Which of 8 films with (11-20) faces has an ionisation energy of 5.336 eV within 0.050 eV? To answer this, the ionisation energy was calculated candidate by candidate using r2SCAN+D3(BJ) in the unnamed code. Prior to these calculations, the crystal structures were relaxed with PBE.

The table below lists the band gap of each candidate as known from earlier calculations.

| candidate | crystal structure | film | band gap (eV) |
|---|---|---|---|
| GdYSb2(11-20) | R-3m | 4.4 Å | 0.7 |
| In4CdAs4S(11-20) | R3m | 8.7 Å | 1.2 |
| Ga4SbAsP2(11-20) | R3m | 10.2 Å | 0.9 |
| GaInAsN(11-20) | R3m | 7.4 Å | 0.3 |
| Zn3CdO4(11-20) | P3m1 | 6.7 Å | 1.4 |
| ZnHg4S5(11-20) | R3m | 4.2 Å | 1.7 |
| Zn2Cd2Te3Se(11-20) | R3m | 11.1 Å | 1.7 |
| AlGaIn2N4(11-20) | P3m1 | 5.1 Å | 0.9 |

Among films with (11-20) faces, a larger band gap has mostly gone with a higher ionisation energy in earlier results, and the selection was made accordingly.

For GaInAsN(11-20), the first candidate, the calculated ionisation energy is 4.771 eV. Too low. Moving to a larger band gap, the next candidate is Ga4SbAsP2(11-20) (0.9 eV), which yields 5.063 eV. The linear estimate from the last two results is a band gap of about 1.5 eV. The closest remaining candidate is Zn3CdO4(11-20), with 1.4 eV, and it yields 6.120 eV. To lower the result, a candidate with a smaller band gap was selected: In4CdAs4S(11-20), with 1.2 eV. It gives 5.293 eV. The result matches the target of 5.336 eV within the tolerance, so this is the crystal sought.